## Search for the biaxial strain in the (010) plane that gives PdPtSi2 (Pmc2_1) the wanted volume per atom

Using VASP with r2SCAN, a series of runs for PdPtSi2 (Pmc2_1) was made to locate the biaxial strain in the (010) plane that gives a volume per atom of 15.514 Å³ to within 0.030 Å³. Only the settings 0, +1.2, +2.4 and +3.6 % were accessible in the calculations.

Starting at 0 %, the calculation yields 14.952 Å³. So far the result is too low, and stretching a crystal usually gives it more volume. The search therefore moves to +2.4 %, where the value is 15.329 Å³.

The linear estimate based on the last two runs is about +3.6 %. Running at the nearest available setting, +3.6 %, yields 15.520 Å³. That is close enough to 15.514 Å³, and the search concludes after three runs.